Task: among 14 crystals that contain aluminium, find one with a shear modulus of 69.64 GPa (tolerance 3.00 GPa). Method: MACE-MPA-0, in MACE, one candidate per run. For each candidate, the formation energy is already available from earlier calculations:

```
candidate     structure  formation energy (eV/atom)
Mg2AlIn3O8         R-3m                      -2.252
Al2NiW          Heusler                      -0.030
Al4NiPt            I422                      -0.617
LaYAl2O6           Imm2                      -3.444
Al3InSb2As2        Amm2                      -0.246
Al3In3Co2Au2         Pm                      -0.186
MgHfAl2O6         P-3m1                      -3.094
AlFeCo2         Heusler                      -0.345
MnZnAlCu           P4mm                      -0.157
AlGaHg2O4         P-3m1                      -1.603
Ti4AlN5            R-3m                      -1.633
TiAlNiAg           P4mm                      -0.289
Al2Rh            P4/mmm                      -0.712
Al4CuRh          P4/mmm                      -0.389
```

The choice is guided by earlier results for crystals that contain aluminium, in which those with a higher formation energy mostly have a lower shear modulus.

The first candidate is Al2NiW. Its shear modulus: 41.04 GPa. Too low. Next candidate, lower in formation energy: Al2Rh (-0.712 eV/atom), with 67.80 GPa. This meets the target of 69.64 GPa, so the search ends with this crystal.